This section searches for the share of P replaced by C that gives MoP (WC type) a mean nearest-neighbour distance of 2.20 Å, within 0.01 Å, using r2SCAN in VASP. In this workflow the setting can take the values 0, 33.3, 66.7 and 100 % and nothing in between.

A first run at 66.7 % yields 2.25 Å. This is above the target, and one run does not show which way to go, so a second run is made at 0 %. It gives 2.45 Å. That moved us away from the target. We turn around and try 100 %, which gives 2.20 Å. With that, the target is reached within the tolerance and the workflow stops.